There are 8 single layers that contain sulfur to choose from. We look for one with a maximum atomic spin moment of 4.278 μB, within 0.080 μB. The maximum atomic spin moment is calculated with LDA in CP2K, one candidate at a time. The structures used here come from an earlier relaxation with PBE+D3(BJ).

The table below lists the density of states near the Fermi level of each candidate from earlier calculations.

| candidate | DOS within 0.2 eV of the Fermi level (states/eV per atom) |
|---|---|
| VSn2Se3S3 | 0.3 |
| CoSO | 1.3 |
| MnGa2S4 | 0.3 |
| VSeS | 0.6 |
| V2AsPS6 | 0.5 |
| VSn2S6 | 0.4 |
| VCrS4 | 0.6 |
| VS2 | 0.6 |

Earlier results for single layers that contain sulfur show a trend. Those with a higher density of states near the Fermi level mostly have a smaller maximum atomic spin moment. We use this to choose the next candidate.

The first calculation is for VCrS4. It gives 0.000 μB.

The last result is too low. We therefore try MnGa2S4, whose density of states near the Fermi level of 0.3 states/eV per atom is lower. This gives 4.225 μB.

The value agrees with 4.278 μB within the tolerance. So this crystal is the one we wanted.